Runs with PBE0@PBE in GPAW 26.7.0 are made on 13 crystals of space group I-4, one candidate at a time, to find one with a minimum direct gap of 5.433 eV to within 0.200 eV. Before these calculations, all structures were relaxed with PBE. For guidance, the known mean atomic mass of each candidate:

| candidate | mean atomic mass (u) |
|---|---|
| SiC5N8 | 14.3 |
| AlGaAg2S4 | 55.1 |
| SnSiO4 | 35.1 |
| HfSi5N8 | 30.8 |
| SnCO4 | 32.5 |
| Zr5SiN8 | 42.6 |
| HfSi4GeN8 | 34.0 |
| AlNO4 | 17.5 |
| ZnIn2Se4 | 87.3 |
| Hf5SiN8 | 73.8 |
| AlGa4As5 | 68.0 |
| ZrHfSiGeO8 | 41.5 |
| HfSnTe4 | 134.6 |

As a guide: in earlier results for crystals of space group I-4, a higher mean atomic mass usually came with a smaller minimum direct gap.

We begin with HfSi4GeN8. Its minimum direct gap is calculated as 4.456 eV. Too low. Moving to a lower mean atomic mass, we try AlNO4 (17.5 u), which gives 9.133 eV. The last two results, joined by a straight line, point to a mean atomic mass of about 30.6 u. Running HfSi5N8 (30.8 u), the nearest remaining, gives 5.433 eV. That is the one. Three runs in all.